The pressure at which the volume per atom of CoRuSi4 (P4/mmm) attains 13.646 Å³, within 0.050 Å³, was located by means of MACE-MPA-0 calculations in MACE. Runs are available at 0, 4, 8 and 16 GPa and at no other settings.

The first calculation, at 0 GPa, gave 13.942 Å³. The current result was too high, and given that pressure lowers the volume per atom, the appropriate next setting was 8 GPa. This run returned 13.335 Å³. From a linear estimate through the last two runs, the target should be reached at roughly 3.9 GPa. At 4 GPa, the closest accessible setting, the value was 13.620 Å³. The result is within the tolerance, and no further runs were needed. In total the search took three runs.